Screening crystals of two elements for a given effective hole mass

To find which of 10 crystals of two elements has an effective hole mass of 1.3 mₑ within 0.1 mₑ, I calculated the candidates one by one with WC in Quantum ESPRESSO.

Each candidate's minimum direct gap was already available from earlier calculations. I list them here.

| candidate | structure | minimum direct gap (eV) |
|---|---|---|
| KCl | rock salt | 5.1 |
| CdTe | zinc blende | 0.6 |
| KBr | rock salt | 4.4 |
| NaN3 | R-3m | 4.4 |
| SrF2 | fluorite | 7.1 |
| CdSe | zinc blende | 0.4 |
| KI | rock salt | 3.9 |
| Ba2S3 | I4_1md | 1.4 |
| SrTe | rock salt | 2.3 |
| ZnSe | zinc blende | 1.2 |

Earlier results for crystals of two elements show that those with a larger minimum direct gap mostly have a larger effective hole mass. I used this to guide the choice of the next candidate. The first candidate is CdTe, whose effective hole mass comes out as 0.1 mₑ. Since the result falls short of the target, the next candidate has a larger minimum direct gap. I took KI (3.9 eV) and obtained 1.0 mₑ. Drawing a straight line through the two most recent results gives a minimum direct gap of roughly 5.0 eV. I therefore calculated KCl (5.1 eV), the nearest candidate left, and obtained 1.6 mₑ. Because this is too high, I picked KBr next, with a smaller minimum direct gap (4.4 eV). The calculation yields 1.3 mₑ. KBr meets the target with 1.3 mₑ, after four runs.